**A search over crystals that contain hafnium for a given density of states near the Fermi level**

Which of these 9 crystals that contain hafnium has a density of states near the Fermi level of 0.338 states/eV per atom, within 0.020 states/eV per atom? To find out, I calculate the density of states near the Fermi level for one candidate at a time with PBEsol in VASP.

For reference, these are the mean nearest-neighbour distances of the candidates, known from earlier calculations:

```
candidate          mean nearest-neighbour distance (Å)
Hf3C2N (I4/mmm)                                  2.275
HfNiRu2Si4 (Pm)                                  2.352
Zr3Hf2Ga (P-6m2)                                 3.032
Hf4TiCN4 (R3m)                                   2.220
Hf2Hg (I4/mmm)                                   3.017
HfCoSi2 (Pmmm)                                   2.663
ZrHfCN (P4/mmm)                                  2.289
SrHfNi4Si4 (C2/m)                                2.384
Hf2TiC2N (P3m1)                                  2.218
```

In earlier results for crystals that contain hafnium, the ones with a larger mean nearest-neighbour distance were mostly also the ones with a higher density of states near the Fermi level, and that guided the order of the search.

1. I started with ZrHfCN, which gave 0.233 states/eV per atom.
2. Since the result is below the target, I moved to a larger mean nearest-neighbour distance and took HfNiRu2Si4 (2.352 Å), which gave 0.331 states/eV per atom.

That matches the target of 0.338 states/eV per atom within the tolerance, so this is the crystal I was looking for. It took two runs to find it.